## Band gap of AlInAsP (Pm) as a function of thickness of a film with (010) faces

This section determines the thickness of a film with (010) faces at which the band gap of AlInAsP (Pm) reaches 0.917 eV, within 0.010 eV. The question is answered by calculations with PBE in GPAW 26.7.0. The atomic positions and cell shapes were taken from earlier relaxations carried out with PBEsol. Results can be obtained at 6.1, 10.2, 14.3 and 18.4 Å, and at no other settings.

The starting point is 10.2 Å, which gives 0.885 eV. This value is too low, and a single run does not indicate in which direction to proceed. A second run is therefore made at 14.3 Å, giving 0.921 eV. The result is therefore close enough to the target of 0.917 eV, and the search ends after two runs.